Selection from crystals of space group Imm2 that contain tellurium by Debye temperature

Among 12 crystals of space group Imm2 that contain tellurium, a Debye temperature of 182 K (tolerance 4 K) is sought. Each candidate is calculated in turn with PET-OMat-S using UPET. Earlier calculations give the mean nearest-neighbour distance of each candidate:

| candidate | mean nearest-neighbour distance (Å) |
|---|---|
| HgPb2Te3 | 3.04 |
| CrFeTe2 | 2.68 |
| Li2GeTe3 | 2.65 |
| Zn3TeSeS | 2.48 |
| Zn3Te2Se | 2.56 |
| Cd3Te2Se | 2.75 |
| Mg3TeSeS | 2.59 |
| Au2GeTe3 | 2.71 |
| Hg3Te2Se | 2.78 |
| Hg5TeSe2S2 | 2.68 |
| Zn2HgTe3 | 2.71 |
| ZnCd2Te2Se | 2.70 |

Trend from earlier results, limited to crystals of space group Imm2 that contain tellurium: larger mean nearest-neighbour distance, mostly lower Debye temperature. Candidates are picked accordingly.

1. For Mg3TeSeS, the first candidate, the Debye temperature comes out as 247 K.
2. To bring the value down, Hg3Te2Se is taken next, with a larger mean nearest-neighbour distance of 2.78 Å. It gives 143 K.
3. To bring the value up, CrFeTe2 is taken next, with a smaller mean nearest-neighbour distance of 2.68 Å. It gives 242 K.
4. A linear estimate from the last two results gives a mean nearest-neighbour distance of about 2.74 Å. The closest remaining candidate is Cd3Te2Se (2.75 Å), which yields 165 K.
5. The value is below the target, so ZnCd2Te2Se comes next. Its mean nearest-neighbour distance, 2.70 Å, is smaller, and its result is 185 K.

This is the crystal that was looked for, after five runs.